### Search for a specified band gap among crystals that contain niobium

This memo describes a search among 13 crystals that contain niobium for one with a band gap of 1.57 eV, within 0.10 eV. Candidates are calculated one by one with GLLB-SC in GPAW. The geometries were taken from an earlier relaxation with PBEsol.

The mean atomic mass of each candidate is already known and is listed below.

<table>
<tr><th>candidate</th><th>structure</th><th>mean atomic mass (u)</th></tr>
<tr><td>NbInC2</td><td>P6_3mc</td><td>58</td></tr>
<tr><td>LiNbO3</td><td>R3c</td><td>30</td></tr>
<tr><td>Li2NbSbO6</td><td>R-3</td><td>32</td></tr>
<tr><td>NbAlPb2O6</td><td>P4/mmm</td><td>63</td></tr>
<tr><td>ScNbO4</td><td>P-4m2</td><td>34</td></tr>
<tr><td>NbAlO4</td><td>P-42_1m</td><td>31</td></tr>
<tr><td>NbVAg2O6</td><td>Fm-3m</td><td>46</td></tr>
<tr><td>NbAsO4</td><td>Pna2_1</td><td>39</td></tr>
<tr><td>NbCoPb</td><td>half-Heusler</td><td>120</td></tr>
<tr><td>NaNbO3</td><td>Pnma</td><td>33</td></tr>
<tr><td>KNbO3</td><td>Amm2</td><td>36</td></tr>
<tr><td>NaNbO2</td><td>P6_3/mmc</td><td>37</td></tr>
<tr><td>K2NbSbO6</td><td>P4/mmm</td><td>39</td></tr>
</table>

Within crystals that contain niobium, earlier results show a smaller band gap for most of those with a higher mean atomic mass. This serves as a guide in choosing among the candidates. The initial candidate is K2NbSbO6, which gives 2.48 eV. To lower the result, the next crystal has a higher mean atomic mass: NbVAg2O6, at 46 u. Its calculation gives 1.54 eV. This satisfies the target: NbVAg2O6 gives 1.54 eV. The search ends here.